I went looking among 12 crystals that contain indium for one with a band gap of 0.6 eV (tolerance 0.1 eV), running VASP with PBEsol on one candidate after another. I already had the mean nearest-neighbour distance of every candidate from previous calculations, listed below.

| candidate | structure | mean nearest-neighbour distance (Å) |
|---|---|---|
| Sc2InN3 | Pmmm | 2.251 |
| Ga3InAs2N2 | P3m1 | 2.162 |
| In3SbAsP | P3m1 | 2.622 |
| GaIn7Sb2As6 | Pm | 2.619 |
| ScAlIn2O6 | P-6m2 | 2.003 |
| La2ScInO6 | R3 | 2.149 |
| Ga5InAs5P | P1 | 2.432 |
| Y2Sc5InN8 | P4/mmm | 2.277 |
| Y6AlInN8 | P-42m | 2.149 |
| AlGa3In4Sb8 | I-4m2 | 2.707 |
| LaInRh2Bi | I4mm | 2.772 |
| AlIn3N4 | Pmm2 | 2.024 |

Among crystals that contain indium, a larger mean nearest-neighbour distance has mostly gone with a smaller band gap in earlier results. I let that steer which candidate to try.

1. First up was In3SbAsP, at 0.0 eV.
2. Too low. Next I took GaIn7Sb2As6, whose mean nearest-neighbour distance is smaller (2.619 Å), and got 0.0 eV.
3. That was too low. I tried Ga5InAs5P next, with a mean nearest-neighbour distance of 2.432 Å, which is smaller, and found 0.3 eV.
4. A straight line through the last two results puts the target at a mean nearest-neighbour distance of about 2.245 Å. Of the crystals left, Sc2InN3 comes nearest (2.251 Å), and it gave 0.7 eV.

So this one fits, and I did not need to look further.